## Tuning the strain normal to the plane of Al8CuAg3 (C222) by biaxial strain in the (001) plane

This study addressed the biaxial strain in the (001) plane required for a strain normal to the plane of -1.74 % in Al8CuAg3 (C222), within 0.20 %. The strain normal to the plane was calculated with r2SCAN using VASP. Only the settings -1.6, -0.8, +0.8 and +1.6 % were available for the calculations.

The starting point was +0.8 %, with a result of -0.81 %.

The value obtained so far was too high. Since a crystal that is stretched in a plane usually gets thinner across it, the search moved to +1.6 %, which gave -1.67 %.

This met the target of -1.74 % within the tolerance, completing the search after two runs.